Question: at which strain along [100] under uniaxial stress does the volume per atom of MnSn2 (I4/mcm) reach 19.419 Å³, within 0.010 Å³? Calculations with PET-OMat-S in UPET are used to find out. We can set up runs at -1, -0.5, 0, +0.5 and +1 % and at no other setting.

The first setting tried is 0 %, which gives 19.346 Å³.

Stretching a crystal usually gives it more volume. With the value too low, that points to +0.5 % as the next setting. Result: 19.416 Å³.

This meets the target of 19.419 Å³. Search ends.